# Finding the pressure for a target maximum zone-centre phonon frequency without LO shift in SrO (rock salt)

This search concerns SrO (rock salt) and its maximum zone-centre phonon frequency without LO shift. The target is 423.8 cm⁻¹, with a tolerance of 6.0 cm⁻¹. The setting to vary is the pressure, and the runs use rigid-ion Morse in LAMMPS 22 Jul 2025. Calculations are available only at 0, 5, 10 and 20 GPa.

The search starts at 10 GPa. The result is 371.4 cm⁻¹. This value is too low. One run does not show which way to go. A second run is therefore made at 5 GPa. It gives 338.2 cm⁻¹. Drawing a straight line through the last two results gives about 17.9 GPa for the target. The nearest setting available is 20 GPa. It yields 425.2 cm⁻¹. That meets the target of 423.8 cm⁻¹. No further runs are needed.